## Volume per atom as a means of setting the pressure of CaO (CsCl type)

The aim is to determine the volume per atom for which CaO (CsCl type) attains a pressure of 0.0 GPa, within a tolerance of 0.5 GPa. The calculations are carried out in the unnamed code with PBE. Calculations are available only at the following settings: 12.235, 12.248, 12.627, 13.005 and 13.384 Å³.

A first calculation at 12.248 Å³ returns 3.5 GPa. So far the result is too high. It is known that a smaller volume means a higher pressure. The search therefore moves to 13.005 Å³, which yields −2.9 GPa.

A straight line through the last two runs reaches the target at about 12.662 Å³. The nearest available setting is 12.627 Å³, which gives 0.0 GPa. The result is within the tolerance, so no further run is needed. In total, three runs were made.

The runs described above are listed below in the order in which they were carried out.

\begin{tabular}{lr}
\hline
volume per atom (Å³) & pressure (GPa) \\
\hline
12.248 & 3.5 \\
13.005 & -2.9 \\
12.627 & 0.0 \\
\hline
\end{tabular}